Calculations with PBE in CP2K 2026.2 were run on one candidate at a time to find which of 11 films that contain iridium had a surface energy of 2.138 J/m², within 0.040 J/m².

Values of mean nearest-neighbour distance for each candidate, taken from earlier calculations, were as follows.

\begin{tabular}{lrrr}
\hline
candidate & crystal structure & film & mean nearest-neighbour distance (Å) \\
\hline
PtIrSi2(010) & P2\_1/m & 7.1 Å & 2.3632 \\
PdIr(110) & P4/mmm & 7.8 Å & 2.6670 \\
TiIrO4(010) & P2\_1/c & 7.3 Å & 1.9136 \\
Pd2Ir(010) & Cmmm & 17.4 Å & 2.7103 \\
AlIr(11-20) & R-3m & 7.0 Å & 2.5775 \\
TiIrSi2(100) & Pmn2\_1 & 7.9 Å & 2.4513 \\
LaIr2As2(100) & P4/nmm & 6.5 Å & 2.6095 \\
PdIrSi2(100) & Pmn2\_1 & 7.0 Å & 2.3649 \\
NiPd2IrGe2(010) & P2\_1/m & 5.7 Å & 2.4516 \\
PdIrGe(100) & P4/nmm & 9.7 Å & 2.4787 \\
PtIr3(010) & Pmmn & 7.7 Å & 2.6759 \\
\hline
\end{tabular}

The choice was guided by earlier results for films that contain iridium: in most of them, a larger mean nearest-neighbour distance came with a higher surface energy. The first calculation, for LaIr2As2(100), gave 1.050 J/m². Since the last result fell short of the target, Pd2Ir(010) was tried next, as its mean nearest-neighbour distance of 2.7103 Å was larger. It gave 2.441 J/m². The last two results, joined by a straight line, suggested a mean nearest-neighbour distance of about 2.6883 Å. The next run was therefore for PtIr3(010), at 2.6759 Å, and gave 2.728 J/m². Contrary to the rule of thumb, PtIr3(010) moved the result away from the target. This showed that mean nearest-neighbour distance alone did not decide the outcome, and the search went on. Being too high, the value called for a crystal with a smaller mean nearest-neighbour distance. PdIr(110), at 2.6670 Å, was chosen and gave 2.152 J/m². The tolerance was met with this crystal, and the search ended.